The search covers 8 crystals of space group I-4m2. The goal is a longitudinal speed of sound of 5.0 km/s, within 0.1 km/s. Each candidate is calculated in turn with MACE-MPA-0 in MACE.

The candidates and their mean nearest-neighbour distances from earlier calculations are listed in the table.

```
candidate	mean nearest-neighbour distance (Å)
Si2Ge3Sn	2.46
Hf2TiNbO8	2.16
ZrHfSiSnO8	1.86
LaNbSi2O8	1.76
Mg3Hg2Se5	2.63
LaNbSiGeO8	1.81
AlGa2As3	2.48
ZrNiRuSi2	2.45
```

Among crystals of space group I-4m2, those with a larger mean nearest-neighbour distance mostly have a lower longitudinal speed of sound. Earlier results show this. The search uses it. The first candidate is Hf2TiNbO8. Its longitudinal speed of sound comes out at 6.5 km/s. The value is too high. So the next pick is AlGa2As3, whose mean nearest-neighbour distance is larger, at 2.48 Å. It gives 5.0 km/s. This crystal is the one sought. No further candidates need checking.